# Reaching a target density in HfPt3Si4 (Pm) by adjusting the strain along [100] under uniaxial stress

For HfPt3Si4 (Pm), the aim is a density of 11.273 g/cm³, within 0.004 g/cm³. The strain along [100] under uniaxial stress is varied, and each setting is calculated with PET-MAD-S 1.6 in UPET 0.3.1. Calculations are available only at 0, +0.8, +1.6 and +2.4 %.

The first setting tried is 0 %. It gives 11.362 g/cm³. The value so far is too high. It is known that stretching a crystal usually lowers its density. The next run therefore uses +0.8 %, which gives 11.332 g/cm³. A linear estimate from the last two results points to about +2.37 %. The closest setting that can be used is +2.4 %. It yields 11.272 g/cm³. This lies within the tolerance of the target, and the search ends.